Here the search runs over 11 crystals that contain germanium: the aim is a minimum direct gap of 2.8 eV, within 0.1 eV, and each candidate is calculated on its own with rev-vdW-DF2 in VASP 6.6.1.

The table that follows sets out the mean nearest-neighbour distance for each candidate, taken from earlier calculations.

| candidate | mean nearest-neighbour distance (Å) |
|---|---|
| Ge4Te3S (Pm) | 2.7167 |
| GeSnO2 (Pmc2_1) | 1.9884 |
| MgGeCS (Pmm2) | 2.1134 |
| PdGeO3 (C2/m) | 1.8466 |
| MgSi2GeO6 (R3) | 1.8186 |
| HfZnGe2O5 (P3m1) | 2.0248 |
| GeSnSb8S14 (P2/m) | 2.7073 |
| Ge3SO6 (Cmcm) | 1.7666 |
| GeSnO3 (C2/m) | 1.9457 |
| GeS (R3m) | 2.5590 |
| Sc2GeSb2Te7 (P3m1) | 2.9380 |

For crystals that contain germanium, past results indicate that the mean nearest-neighbour distance and the minimum direct gap tend to move in opposite directions. A larger mean nearest-neighbour distance therefore points to a smaller minimum direct gap, which informs the next choice.

First up is GeSnO2: its minimum direct gap comes out at 1.7 eV. Since the value is below the target, a crystal with a smaller mean nearest-neighbour distance comes next. Ge3SO6, whose mean nearest-neighbour distance is 1.7666 Å, yields 2.8 eV. This is the crystal being sought, so the search ends here.